# Finding the biaxial strain in the (001) plane that gives LuAu (CsCl type) the volume per atom I want

To find the biaxial strain in the (001) plane at which LuAu (CsCl type) has a volume per atom of 21.609 Å³ (within 0.030 Å³), I ran a series of PBEsol calculations with VASP. The choice is restricted to 0, +1, +2 and +3 %, since those are the only settings at which runs can be made.

At 0 %, the first result is 21.055 Å³.
The value so far is too low, and since stretching a crystal usually gives it more volume, the next setting to try is +2 %, which gives 21.347 Å³.
From a straight line through the last two runs, the target should be met at around +3.8 %. The closest setting is +3 %, and it gives 21.606 Å³.
That meets the target within the tolerance, so we can stop here.